## Density of RuSb2 (Pnnm) as a function of biaxial strain in the (001) plane

Calculations with SCAN in VASP 6.6.1 are used to determine the biaxial strain in the (001) plane at which RuSb2 (Pnnm) has a density of 8.69 g/cm³, within 0.03 g/cm³. Runs can be carried out at -2.4, -1.2, 0, +1.2 and +2.4 %, and at no other settings.

The search begins at 0 %, where the result is 9.03 g/cm³. As the result is too high and stretching a crystal usually lowers its density, the search moves to +2.4 %. That run gives 8.71 g/cm³. Since the target of 8.69 g/cm³ is met within the tolerance, the search stops here.